The volume per atom of Ba2ZrTiO6 (P4/mmm) is to be brought to 13.48 Å³, within 0.01 Å³, by choosing the biaxial strain in the (110) plane. Each run is a PET-OMAD-S calculation in UPET. The runs are restricted to -1.5, -1, -0.5 and 0 %, and no other settings are available.

A first calculation at 0 % yields 13.57 Å³. So far the result is too high, and stretching a crystal usually gives it more volume. This points to -0.5 %, where we obtain 13.48 Å³. The result agrees with the target of 13.48 Å³ within the tolerance, so no further runs are needed.